The question addressed is at which pressure the mean nearest-neighbour distance of ZnO (wurtzite) comes to 1.9569 Å, within 0.0020 Å. It is answered with rigid-ion Morse calculations in LAMMPS. Runs are possible only at the following settings: 0, 2, 4 and 8 GPa.

The first run, at 0 GPa, gives 1.9616 Å.

Because pressure usually brings the atoms closer together, and the value so far is too high, the search was moved to 2 GPa. A value of 1.9532 Å was found.

1.9569 Å is bracketed by the results for 0 GPa and 2 GPa, two neighbouring settings, but neither result is within the tolerance, so no setting is found. The nearest result, 1.9532 Å, was obtained for 2 GPa. Interpolation along a straight line between the two gives about 1.1 GPa.